I want the biaxial strain in the (0001) plane that brings the volume per atom of BaAlSi (P-6m2) to 26.711 Å³, within 0.030 Å³, and I find it through PBEsol calculations in Quantum ESPRESSO. Runs are possible at -1.5, -1, -0.5 and 0 %, and at no settings outside this list.

The first run, at -1 %, gives 26.531 Å³.

At this point the result was too low. It is known that stretching a crystal usually gives it more volume, so the next run used 0 % and gave 26.908 Å³.

A straight line through the last two runs reaches the target at about -0.52 %. The nearest available setting is -0.5 %, which gives 26.720 Å³.

The search is complete after three runs, as the result falls within the tolerance.